## A target minimum direct gap among sheets that contain molybdenum

The task is to find a crystal with a minimum direct gap of 1.52 eV, within 0.03 eV, among 9 sheets that contain molybdenum. Each candidate is calculated separately with rev-vdW-DF2 in Quantum ESPRESSO. For each candidate, the mean nearest-neighbour distance is already known from previous calculations. The table below shows these values.

| candidate | form | mean nearest-neighbour distance (Å) |
|---|---|---|
| WMoSe4 | single layer | 2.54 |
| MoSeS | single layer | 2.45 |
| Mo2Se3S | single layer | 2.47 |
| WMoS4 | single layer | 2.41 |
| MoTe2 | turned 180°, Te over Te | 2.73 |
| MoSe2 | 3 layers | 2.54 |
| MoTeSe | turned 180°, Te over a hollow | 2.61 |
| WMoSe2S2 | 2 layers | 2.45 |
| MoS2 | 2 layers | 2.41 |

Among sheets that contain molybdenum, a larger mean nearest-neighbour distance has in earlier results mostly gone together with a smaller minimum direct gap. The search draws on this tendency.

For MoSeS, the first candidate, the calculation yields 1.63 eV. The result exceeds the target. We therefore turn to Mo2Se3S, whose mean nearest-neighbour distance of 2.47 Å is larger. Its value is 1.54 eV. This meets the target of 1.52 eV within the tolerance. The crystal sought has been found after two runs.